### Biaxial strain in the (0001) plane as a means of adjusting the volume per atom of ScInN2 (R-3m)

The aim was to find the biaxial strain in the (0001) plane that brings the volume per atom of ScInN2 (R-3m) to 11.91 Å³, within 0.02 Å³. The calculations used PBE in CP2K 2026.2. The calculations are limited to -2.4, -1.6, -0.8 and 0 %.

A first calculation at 0 % yielded 12.36 Å³.

So far the result is too high. It is known that stretching a crystal usually gives it more volume. The search therefore moves to −1.6 %. There the value is 12.06 Å³.

Drawing a straight line through the last two results gives about −2.40 % for the target. The closest setting available, −2.4 %, gave 11.92 Å³.

This lies within the tolerance of the target value. No further runs are needed.